For Y2O3 (P-3m1), the lattice parameter c depends on the share of Y replaced by Lu. The search seeks a lattice parameter c of 5.726 Å, within 0.004 Å. The calculations use the unnamed code with PBEsol. Calculations are available only at 0, 25, 50, 75 and 100 %.

The first run is made at 50 %. The result is 5.748 Å. This lies above the target. To find the direction, a run at 75 % follows. It yields 5.729 Å. The value is within the tolerance of the target, so the search stopped.